## Reaching a wanted mean nearest-neighbour distance in SrGeO3 (R32) by adjusting the pressure

Our aim is to find the pressure at which SrGeO3 (R32) has a mean nearest-neighbour distance of 2.0026 Å, within 0.0030 Å. To this end we carry out a series of rigid-ion Morse calculations in LAMMPS. Here the choice is limited: a run can be performed at 0, 5, 10, 15 and 20 GPa, and at no other setting.

At 0 GPa, the first calculation gives a value of 2.0196 Å. We know that pressure usually brings the atoms closer together. With the current value too high, this points us toward 10 GPa, and the run there gives 1.9883 Å. Fitting a straight line to the last two points, we expect the target at about 5.4 GPa, so the next run is at 5 GPa, the nearest available setting. It yields 2.0037 Å. The result therefore lies close enough to the target of 2.0026 Å, and we stop after three runs.

All of the runs described above appear in the table below, which keeps them in the order in which they were made.

```
pressure (GPa)  mean nearest-neighbour distance (Å)
0                                            2.0196
10                                           1.9883
5                                            2.0037
```